We seek the biaxial strain in the (001) plane that brings the density of ZnSiO3 (Ibam) to 3.286 g/cm³. The tolerance is 0.005 g/cm³. Calculations use PBE in VASP 6.6.1. Calculations are available only at -2.25, -1.5, -0.75 and 0 %.

A first run at 0 % yields 3.257 g/cm³. The current result is too low. It is known that stretching a crystal usually lowers its density. The search therefore moves to -1.5 %, which gives 3.317 g/cm³. A straight line through the last two runs reaches the target at about -0.72 %. The nearest available setting is -0.75 %. It gives 3.287 g/cm³. It matches the target of 3.286 g/cm³ within the tolerance. No further runs are needed.